The question here is which strain along [100] under uniaxial stress brings the uniaxial stress of YAl2Ga4InN8 (Pm) to 2.57 GPa, within 0.50 GPa. I ran PET-MAD-S 1.6 in UPET to find it. The available runs cover -2.4, -1.2, +1.2 and +2.4 % and nothing in between.

The run at -2.4 % comes out at -5.53 GPa. At this point the value was too low, and it is known that more stretching needs more tensile stress. Following that, I tried -1.2 %, which gave -2.79 GPa. By a linear estimate from the last two runs, the target lies near +1.1 %. I run the closest available setting, +1.2 %, and get 2.68 GPa. That is close enough, so no further runs were needed.